Searching crystals of two elements for a given band gap

The task is to find, among 15 crystals of two elements, one with a band gap of 2.76 eV ± 0.30 eV. The candidates are calculated one after another with B3LYP in the unnamed code.

For all candidates the mean atomic mass is known in advance:

| candidate | mean atomic mass (u) |
|---|---|
| TeO2 (P2_12_12_1) | 53 |
| SrF2 (fluorite) | 42 |
| LaBr3 (P6_3/m) | 95 |
| SiO2 (P4_12_12) | 20 |
| Na2S (antifluorite) | 26 |
| InN (zinc blende) | 64 |
| Na2Te (antifluorite) | 58 |
| AlSb (zinc blende) | 74 |
| ZnF2 (rutile) | 34 |
| TlI (CsCl type) | 166 |
| LaN (rock salt) | 76 |
| PbF2 (fluorite) | 82 |
| YN (zinc blende) | 51 |
| GaN (zinc blende) | 42 |
| BeO (wurtzite) | 13 |

For crystals of two elements, earlier results suggest that a higher mean atomic mass usually comes with a smaller band gap, so the choice follows that trend. First, PbF2 is calculated, with a band gap of 6.15 eV. Since the value exceeds the target, we turn to a crystal with a higher mean atomic mass, LaBr3 (95 u). Its result is 5.05 eV. This is too high, so a crystal with a higher mean atomic mass is taken next: TlI, with 166 u. It gives 2.76 eV. With a result this close to 2.76 eV, this crystal is the one looked for, and the search is complete.